Choosing among crystals that contain tin to match a set formation energy

This page records a search among 12 crystals that contain tin for a formation energy of -0.47 eV/atom, with a tolerance of 0.10 eV/atom. Each candidate is calculated in turn with SevenNet-l3i5 in SevenNet. We already have the volumes per atom of all the candidates from earlier work:

```
candidate     structure  volume per atom (Å³)
Au3Pd3Sn2          Pmm2                17.986
CaZrPd2Sn2          R3m                23.726
Ti2SnPbO6        P4/mmm                12.460
Cu2HgSnTe4         Aem2                31.058
Ce2SiSnO8         I-4m2                14.300
Sn3PbTe4          Pm-3m                33.591
KSn2BiO6           Amm2                14.141
Sn2Te5             C2/m                34.837
Mg4GeSnSe4O4         Cm                21.723
SnPb2S3          I4/mmm                26.379
Si5Sn2Pb             Pm                27.147
ZrHf2SnO8         P-4m2                11.632
```

Previous results for crystals that contain tin point to a trend: a larger volume per atom mostly comes with a higher formation energy. The search follows this trend. Starting with Ce2SiSnO8, the result is -2.70 eV/atom. Too low, then, so we look for a larger volume per atom and pick Cu2HgSnTe4 (31.058 Å³). The result is -0.16 eV/atom. From a straight line through the last two results, the volume per atom we want is about 29.013 Å³. The nearest remaining candidate is Si5Sn2Pb (27.147 Å³), giving 0.27 eV/atom. The result for Si5Sn2Pb has moved away from the target, against the rule of thumb, so the volume per atom is clearly not all that counts. The search continues. Since the value is too high, a crystal with a smaller volume per atom comes next. That is Mg4GeSnSe4O4, at 21.723 Å³, and it yields -1.40 eV/atom. The last two results, taken on a straight line, reach the target at a volume per atom of approximately 24.744 Å³. The candidate closest to this value is CaZrPd2Sn2 (23.726 Å³), for which the result is -0.77 eV/atom. The linear estimate from the last two results is a volume per atom of about 24.680 Å³. The closest remaining candidate is SnPb2S3, at 26.379 Å³, which gives -0.50 eV/atom. This is the crystal in question, found after six runs.